**Biaxial strain in the (0001) plane needed for a given density in Ga2SbAs (P3m1)**

Which biaxial strain in the (0001) plane gives Ga2SbAs (P3m1) a density of 5.24 g/cm³, within 0.01 g/cm³? Runs with PET-MAD-S 1.6 in UPET settle it. The available settings are 0, +1, +2 and +3 %, and no others can be run.

Starting at 0 % gives 5.40 g/cm³. The current value is too high. It is known that stretching a crystal usually lowers its density. This points to +1 %, and the run there gives 5.32 g/cm³. By a straight line through the last two points, the target lies at about +2.0 %. +2 % is the nearest setting and gives 5.24 g/cm³. This is within the tolerance of the target, so the search ends.